For LiCoSeO (R3m), the pressure is sought that gives a volume per atom of 11.45 Å³ to within 0.05 Å³. Each setting is evaluated with PBEsol in VASP. Calculations are available only at 0, 1.5, 3, 4.5 and 6 GPa, so the question can be answered only for these settings.

The first run, at 0 GPa, gives 12.36 Å³. Given that pressure lowers the volume per atom, and that the present value is too high, the setting 1.5 GPa follows. Its result is 11.99 Å³. From a straight line through the latest two points, the target is expected at about 3.7 GPa. The next run therefore uses 3 GPa, the closest available setting, and yields 11.71 Å³. The last two runs, joined by a straight line, point to roughly 4.4 GPa. Since 4.5 GPa is the nearest setting available, it is calculated next and gives 11.48 Å³. In total four runs were needed, as this result falls within the tolerance.